This search looks for the pressure at which Ti2Ga (P6_3/mmc) has a lattice parameter a of 4.386 Å, within 0.003 Å. Each run uses LDA in the unnamed code. Runs are available only at 0, 2.5, 5 and 7.5 GPa.

Starting at 0 GPa, the calculation gives 4.430 Å.

So far the result is too high. Because pressure usually shortens the lattice parameters, the search moved to 2.5 GPa. That run gave 4.407 Å.

The last two runs, joined by a straight line, point to about 4.8 GPa. The next run is at 5 GPa, the nearest setting. It gives 4.385 Å.

The target of 4.386 Å is reached within the tolerance. The search ends here after three runs.